### Minimum direct gap among crystals with the rock-salt structure

Out of 9 crystals with the rock-salt structure, which one has a minimum direct gap of 5.957 eV (within 0.200 eV)? To find out, we calculated the minimum direct gap for the candidates one after the other, using G0W0@PBE in ABINIT. The structures we used were relaxed beforehand with a different method, r2SCAN. For every candidate the mean atomic mass is already known, and we list it here.

| candidate | mean atomic mass (u) |
|---|---|
| LiI | 66.92 |
| KI | 83.00 |
| KF | 29.05 |
| CsCl | 84.18 |
| LiF | 12.97 |
| KCl | 37.27 |
| PbSe | 143.09 |
| LiCl | 21.20 |
| LiBr | 43.42 |

To pick candidates, we used a trend from earlier results for crystals with the rock-salt structure. There, a higher mean atomic mass mostly comes with a smaller minimum direct gap.

We started with LiCl, which gives 9.115 eV.

This is too high, so next we tried a crystal with a higher mean atomic mass: LiBr, whose mean atomic mass is 43.42 u. It gives 7.172 eV.

The linear estimate from the last two results is a mean atomic mass of about 57.31 u. We chose LiI, the nearest of those left at 66.92 u, and got 5.957 eV.

This matches 5.957 eV within the tolerance, so the search is over.